This section locates, by PW91 calculations in ABINIT 10.8.3, the biaxial strain in the (001) plane for which the minimum direct gap of AlIn3As2P2 (Cm) equals 0.654 eV within 0.006 eV. Structural relaxation had been carried out with PBEsol before the present calculations. Calculations are available only at -2, -1, 0, +1 and +2 %.

Starting at 0 %, we obtain 0.613 eV.

With the value too low and only one point available, the direction is unclear. A second run at -2 % gives 0.652 eV. The result meets the target of 0.654 eV within the tolerance, ending the search after two runs.